At which biaxial strain in the (100) plane does the band gap of TaNbV2O10 (Pm) reach 1.42 eV, within 0.01 eV? Calculations with PBE in VASP 6.6.1 answer this. We can run at -0.5, 0, +0.5 and +1 % and at no other setting.

The run at 0 % comes first and gives 1.48 eV. The value is too high. With only one point, the direction is unclear, so we try +0.5 %, which gives 1.45 eV.

A straight line through the last two runs reaches the target near +1.00 %. The nearest available setting, +1 %, gives 1.42 eV. The target, 1.42 eV, is met within tolerance, and the search ends.